At which biaxial strain in the (0001) plane does the volume per atom of Ta8NiC4S8 (R-3m) reach 14.854 Å³, within 0.010 Å³? We answer this with PBEsol calculations in VASP 6.6.1. Runs are restricted to -0.5, 0, +0.5 and +1 %, and no other settings can be requested.

We start at 0 % and obtain 14.680 Å³. Stretching a crystal usually gives it more volume. With the value so far too low, the search continues at +1 %, which yields 14.859 Å³. This matches the target of 14.854 Å³ within tolerance. The search stops after two runs.